**A screen of oxygen vacancies for a chosen defect formation energy**

Using CP2K 2026.2 with PBE+D3(BJ), we go through 8 oxygen vacancies, one at a time, to find a defect formation energy of 4.1 eV within 0.1 eV.

For each candidate, the maximum shift of a host atom is known from earlier calculations and appears below.

```json
[
  {"candidate": "CuAuO", "crystal structure": "Cmme", "defect": "O vacancy, cell of 23 atoms", "max. shift of a host atom (Å)": 0.4},
  {"candidate": "Li2CdSiO4", "crystal structure": "C2/m", "defect": "O vacancy (5-fold site), −2.4% biaxial strain in the (001) plane, cell of 23 atoms", "max. shift of a host atom (Å)": 0.8},
  {"candidate": "SiGe3O8", "crystal structure": "C2", "defect": "O vacancy (site 4 of 4), cell of 23 atoms", "max. shift of a host atom (Å)": 0.4},
  {"candidate": "SiGeO4", "crystal structure": "C222_1", "defect": "O vacancy (site 2 of 2), cell of 23 atoms", "max. shift of a host atom (Å)": 0.4},
  {"candidate": "SiO2", "crystal structure": "Pbcn", "defect": "O vacancy, cell of 23 atoms", "max. shift of a host atom (Å)": 0.1},
  {"candidate": "Si2GeSnO8", "crystal structure": "Cmmm", "defect": "O vacancy (next to 1 Ge and 2 Si), cell of 23 atoms", "max. shift of a host atom (Å)": 0.8},
  {"candidate": "RbKSn2O3", "crystal structure": "R-3m", "defect": "O vacancy, +1% biaxial strain in the (0001) plane, cell of 27 atoms", "max. shift of a host atom (Å)": 0.3},
  {"candidate": "LiHO", "crystal structure": "–", "defect": "O vacancy, sheet, cell of 23 atoms", "max. shift of a host atom (Å)": 1.1}
]
```

Among oxygen vacancies, a larger maximum shift of a host atom has mostly gone with a higher defect formation energy in earlier results, which helps us decide what to try. For the O vacancy in RbKSn2O3, the first candidate, we obtain 3.7 eV. We need to go up, so we try a larger maximum shift of a host atom: the O vacancy in CuAuO at 0.4 Å, which gives 0.6 eV. With the O vacancy in CuAuO, the result went the wrong way, so the maximum shift of a host atom clearly is not the whole story. We keep searching. With the result below the target, the next choice is the O vacancy in LiHO, which has a larger maximum shift of a host atom of 1.1 Å. Its result is 4.1 eV. That lies close enough to 4.1 eV, so this is the crystal the search was meant to find.